This memo tracks a search over 13 crystals that contain ruthenium. Target degree of spin polarisation near the Fermi level: 19.2 %, within 4.0 %. Runs use RPBE in SIESTA, one crystal at a time. The input structures had already been relaxed using PBEsol.

For every candidate, the mean atomic mass is known in advance. It is given below.

```
candidate,structure,mean atomic mass (u)
CoNiRu,P2_1/m,73
Ta2FeRu,P4/mmm,130
RuSnPb2O6,I4/m,73
AlRuBi2O6,R-3,64
MnAl2Ru,P4/mmm,52
VRuO3,R32,40
HfRuSn2O6,P4/mmm,61
Al2FeRu,P4/mmm,53
Sr2NbRuO6,C2/m,47
Fe2PdRu,Pmmm,80
V2FeRu,P4/mmm,65
Sr2RuSnO6,Fm-3m,49
Sr2NbRuO6,I4/m,47
```

Guide for the choice: among crystals that contain ruthenium, a higher mean atomic mass has mostly come with a lower degree of spin polarisation near the Fermi level in earlier results.

Start: Sr2NbRuO6 (C2/m), with a degree of spin polarisation near the Fermi level of 82.0 %. The result is above target. We move to a higher mean atomic mass and pick Fe2PdRu (80 u). Result: 2.5 %. Below target. Next candidate: V2FeRu, whose mean atomic mass is lower at 65 u. Result: 40.7 %. Above target. Next candidate: CoNiRu, whose mean atomic mass is higher at 73 u. Result: 17.0 %. That matches the target of 19.2 %. This is the crystal sought.